## A target band gap among crystals of four elements

The search asks which of 9 crystals of four elements has a band gap of 0.6 eV, within 0.1 eV. The band gap is calculated with HSE03 in VASP, one candidate at a time. The geometries come from an earlier relaxation with PBE and were kept as they were for the present calculations.

The known mean atomic masses of the candidates are given in the table that follows.

| candidate | structure | mean atomic mass (u) |
|---|---|---|
| Zr2HfTiO8 | P-4m2 | 44.73 |
| SiGeN2O | Cc | 28.95 |
| La2RuBiO6 | R3 | 68.39 |
| AlGa2InO6 | R3 | 37.72 |
| Cd4PTe2Br | Pmm2 | 101.96 |
| NaAu2Br2Cl | P3m1 | 102.03 |
| NaLiNb2Se6 | R3 | 68.96 |
| BaTiTe2H2 | Pmm2 | 73.74 |
| SiGeSn2O8 | C2/m | 38.84 |

Earlier results for crystals of four elements show that those with a higher mean atomic mass mostly have a smaller band gap, and this guided the choice of candidates.

The first candidate is AlGa2InO6, which gives 3.8 eV.

Since the value lies above the target, the search moves to a higher mean atomic mass and takes BaTiTe2H2 (73.74 u), which yields 0.5 eV.

This crystal is therefore the one the search was looking for, found after two runs.